**Share of Ga replaced by Al required for a target volume per atom in BeGa2O4 (P2_1/m)**

The question considered is which share of Ga replaced by Al brings the volume per atom of BeGa2O4 (P2_1/m) to 10.583 Å³, with a tolerance of 0.050 Å³. It is answered by PBE calculations in the unnamed code. Results exist for the settings 0, 25, 50, 75 and 100 % only. Intermediate settings were not computed.

Starting at 75 %, the value obtained is 10.844 Å³. As the result exceeds the target and its dependence is not yet known, a further run is made at 50 %. It gives 11.104 Å³.

The direction of the last step was wrong, so 100 % is tried next, with a result of 10.581 Å³. This value lies within the tolerance of the target, and the search stops after three runs. For reference, interpolation between the runs gives about 99.8 % for exactly 10.583 Å³.

The runs described above are listed in the table below in the order in which they were carried out.

| share replaced (%) | volume per atom (Å³) |
|---|---|
| 75 | 10.844 |
| 50 | 11.104 |
| 100 | 10.581 |